We seek the pressure at which Na (bcc) has an elastic constant C11 of 16.31 GPa, to within 1.00 GPa, and we use PET-OMAD-S in UPET to find it. We can run the calculation only at 0, 2, 4, 6 and 8 GPa.

The first run, at 0 GPa, gives 8.31 GPa.

With the first run at the outermost setting and its value too low, all remaining settings lie on a single side. The calculation therefore continues with 4 GPa, which yields 22.26 GPa.

A straight line through the two latest runs meets the target near 2.3 GPa. The closest setting on offer is 2 GPa. It returns 15.88 GPa.

The result is close enough to the target of 16.31 GPa, so no further run is needed.